Using PBEsol in VASP 6.6.1, candidates among 11 crystals that contain aluminium are calculated one by one until one has a Drude plasma energy within 0.06 eV of 5.34 eV.

Given data: the Fermi velocity of every candidate, taken from earlier calculations.

```json
[
  {"candidate": "Nb2AlN", "structure": "R-3m", "mean Fermi velocity (×10⁵ m/s)": 2.593},
  {"candidate": "AlCo", "structure": "P3m1", "mean Fermi velocity (×10⁵ m/s)": 2.430},
  {"candidate": "AlCo2Ru", "structure": "Heusler", "mean Fermi velocity (×10⁵ m/s)": 2.907},
  {"candidate": "ZrAlCd2", "structure": "Heusler", "mean Fermi velocity (×10⁵ m/s)": 3.929},
  {"candidate": "TiAlCuPt", "structure": "P4mm", "mean Fermi velocity (×10⁵ m/s)": 3.431},
  {"candidate": "AlCoAg2", "structure": "P3m1", "mean Fermi velocity (×10⁵ m/s)": 3.886},
  {"candidate": "VAlC2", "structure": "R-3m", "mean Fermi velocity (×10⁵ m/s)": 5.249},
  {"candidate": "Ti2AlW", "structure": "P4/mmm", "mean Fermi velocity (×10⁵ m/s)": 3.877},
  {"candidate": "AlWAsC", "structure": "P3m1", "mean Fermi velocity (×10⁵ m/s)": 6.569},
  {"candidate": "TiAl2Ru", "structure": "Heusler", "mean Fermi velocity (×10⁵ m/s)": 2.544},
  {"candidate": "AlNiCu2", "structure": "R3m", "mean Fermi velocity (×10⁵ m/s)": 5.399}
]
```

Guide for the choice: in earlier results for crystals that contain aluminium, the Drude plasma energy is mostly higher where the Fermi velocity is higher.

Candidate one, TiAl2Ru, has a Drude plasma energy of 4.27 eV. Too low. Next is AlCoAg2, chosen for its higher Fermi velocity of 3.886 ×10⁵ m/s, and it gives 5.37 eV. That matches the target of 5.34 eV, and the search stops after two runs.